Among 11 films that contain sulfur, one with an electron affinity of 3.641 eV within 0.070 eV is sought. PBEsol calculations in VASP 6.6.1 treat one candidate at a time. Earlier calculations provide the band gap for all candidates, as shown here.

| candidate | crystal structure | film | band gap (eV) |
|---|---|---|---|
| Li2ScBiS4(010) | C2/m | 7.6 Å | 2.321 |
| ZrSO(001) | P2_13 | 11.4 Å | 1.917 |
| KCuS2(100) | Cmcm | 8.1 Å | 0.316 |
| KCSN(010) | – | 13 Å, S at the surface | 4.070 |
| GeS2(110) | I-42d | 11.8 Å | 2.028 |
| CuBiS2(100) | Pnma | 6.2 Å | 0.722 |
| LiAlS2(11-20) | P3m1 | 5.6 Å | 2.865 |
| KSbS2(001) | C2/c | 5.8 Å | 1.276 |
| LiGaSeS(100) | Pmn2_1 | 3.9 Å | 2.377 |
| Cd3Se2S(010) | Imm2 | 19.1 Å | 1.023 |
| Ge3Te2S(010) | Cm | 6.1 Å | 0.455 |

The candidates are films that contain sulfur. Earlier results for films that contain sulfur indicate that a larger band gap mostly comes with a smaller electron affinity, and this guides which candidate is tried.

The search begins with Cd3Se2S(010), whose electron affinity comes out at 4.735 eV. Too high: the search moves to a larger band gap, choosing LiGaSeS(100) (2.377 eV). The result is 3.641 eV. The value lies within the tolerance, so this crystal is the answer to the search.